Strain along [010] under uniaxial stress needed for a chosen density in ZrTiO4 (Pmmm)

The density of ZrTiO4 (Pmmm) should come to 4.858 g/cm³, within 0.008 g/cm³. I search over the strain along [010] under uniaxial stress, with rigid-ion Morse in LAMMPS 22 Jul 2025. My choice is limited to -2.4, -1.2, 0, +1.2 and +2.4 %.

First run, at +1.2 %: 4.744 g/cm³.

The value so far is too low. Since stretching a crystal usually lowers its density, I moved to -1.2 %, which gave 4.821 g/cm³.

A straight line through the last two runs reaches the target at about -2.4 %. The nearest setting available is -2.4 %, which gives 4.860 g/cm³.

That is within the tolerance, so I stop here.